Target: change in volume per atom of 2.880 % (tolerance 0.200 %). Candidates: 8 bismuth-doped crystals. Method: PBEsol, VASP 6.6.1, one candidate per run.

For each candidate, the distance to the site's neighbours from earlier calculations is listed below.

```json
[
  {"candidate": "Si5GeN8", "crystal structure": "I-4", "defect": "Bi-doped, cell of 28 atoms", "mean distance to neighbours (Å)": 2.189},
  {"candidate": "Co3Sn2S2", "crystal structure": "R-3m", "defect": "Bi-doped, cell of 28 atoms", "mean distance to neighbours (Å)": 2.752},
  {"candidate": "SiGe5N8", "crystal structure": "R-3m", "defect": "Bi-doped, cell of 28 atoms", "mean distance to neighbours (Å)": 2.121},
  {"candidate": "TaMo3N4", "crystal structure": "P-6m2", "defect": "Bi-doped, cell of 32 atoms", "mean distance to neighbours (Å)": 2.399},
  {"candidate": "Sb4Te5Se", "crystal structure": "P1", "defect": "Bi-doped, cell of 40 atoms", "mean distance to neighbours (Å)": 3.057},
  {"candidate": "Li5TiP3", "crystal structure": "C2/c", "defect": "Bi-doped, cell of 36 atoms", "mean distance to neighbours (Å)": 2.682},
  {"candidate": "Cd3HgTe4", "crystal structure": "R3m", "defect": "Bi-doped, cell of 32 atoms", "mean distance to neighbours (Å)": 2.823},
  {"candidate": "MoN", "crystal structure": "WC type", "defect": "Bi-doped, cell of 36 atoms", "mean distance to neighbours (Å)": 2.397}
]
```

Among bismuth-doped crystals, a larger distance to the site's neighbours has mostly gone with a smaller change in volume per atom in earlier results, and the search uses this. The first candidate is Bi-doped Sb4Te5Se. Its change in volume per atom is -0.325 %. This is too low, so a crystal with a smaller distance to the site's neighbours is next: Bi-doped Co3Sn2S2, with 2.752 Å. It gives 1.277 %. Fitting a straight line to the last two points gives a distance to the site's neighbours of about 2.447 Å. Bi-doped TaMo3N4, at 2.399 Å, is the nearest match left. It yields 2.742 %. The result matches 2.880 %, so this crystal is the one sought. The search ends after three runs.